## Adjusting biaxial strain in the (0001) plane to reach a target mean nearest-neighbour distance for LaAlO3 (R-3c)

This section determines the biaxial strain in the (0001) plane for which the mean nearest-neighbour distance of LaAlO3 (R-3c) is 2.0142 Å within 0.0010 Å. All runs use SG4 in VASP. Runs are available at -4.5, -3, -1.5 and 0 % and at no intermediate or further settings.

The first run, at -4.5 %, gives 1.9871 Å.

Because stretching a crystal usually moves its atoms apart, a value that is too low indicates which side to search. The next setting was -3 %, and the result was 1.9892 Å.

Continuing in the same direction to -1.5 % gives 1.9998 Å, as the previous step was too short.

From the last two runs, a linear estimate gives roughly +0.5 %. The next run is therefore at 0 %, the nearest possible setting, and gives 2.0139 Å.

This meets the target within the tolerance. The search stops here, with four runs made in total.